This search determines the biaxial strain in the (001) plane that gives Mn3Co2Ni7 (P2/m) a strain normal to the plane of -0.930 % within 0.100 %. Each run is a PBEsol calculation in the unnamed code. Results can be obtained for -1.6, -0.8, +0.8 and +1.6 %, and for no setting in between or beyond.

The initial run is at -1.6 %. It gives 1.140 %.

So far the result is too high. It is known that a crystal that is stretched in a plane usually gets thinner across it. This points to +0.8 % as the next setting, and it gives -0.473 %.

Fitting a straight line to the last two results puts the target near +1.48 %. The run is made at +1.6 %, the nearest available setting, giving -0.882 %.

This meets the target within the tolerance. The search ends after three runs.